At which pressure does the lattice parameter a of NbGe2B (R3m) come to 3.15 Å, within 0.01 Å? Calculations with PBEsol in VASP 6.6.1 give the answer. Keep in mind that runs exist for 0, 5, 10, 15 and 20 GPa only.

Starting at 0 GPa, we obtain 3.19 Å. At this point the result is too high. It is known that pressure usually shortens the lattice parameters. The search therefore continues with 10 GPa, and the value becomes 3.12 Å.

A straight line through the two latest points meets the target at roughly 5.7 GPa, so the next run is at the nearest available setting, 5 GPa. It yields 3.15 Å. The result lies within the tolerance, and no further runs are needed.